This section looks for the biaxial strain in the (001) plane at which the density of FeNi6Pd (P4/mmm) is 9.17 g/cm³, within 0.01 g/cm³. All runs use EAM in LAMMPS. Calculations can be carried out only at the following settings: 0, +1.5, +3 and +4.5 %.

Starting at +4.5 %, the result is 9.08 g/cm³. Because stretching a crystal usually lowers its density, a value that is too low indicates which side to search next. The choice is +3 %, giving 9.12 g/cm³. Next, a linear estimate through the last two runs gives about +1.1 %, so the run is made at +1.5 %, the nearest available. It gives 9.17 g/cm³. The search is complete, since this value is within the tolerance.

For reference, the complete set of runs is collected here in the order they were made.

```
strain (%)  density (g/cm³)
4.5                    9.08
3                      9.12
1.5                    9.17
```